**Setting the pressure for a given c-axis lattice thermal conductivity at 300 K of LiCoO2 (R-3m)**

The c-axis lattice thermal conductivity at 300 K of LiCoO2 (R-3m) is to be brought to 8.0 W/(m K), within 0.2 W/(m K), by choice of the pressure. Runs at several settings are calculated with PET-MAD-S 1.6 in UPET. Only the settings 0, 1.5, 3 and 6 GPa can be used for the runs.

At 0 GPa, a value of 7.0 W/(m K) is found in the first run. Too low a value was returned by the first run, made at an extreme setting. This left settings on a single side, of which 1.5 GPa was taken next. It gave 8.0 W/(m K). The result lies close enough to the target, and no further runs are needed. In total, two runs were made.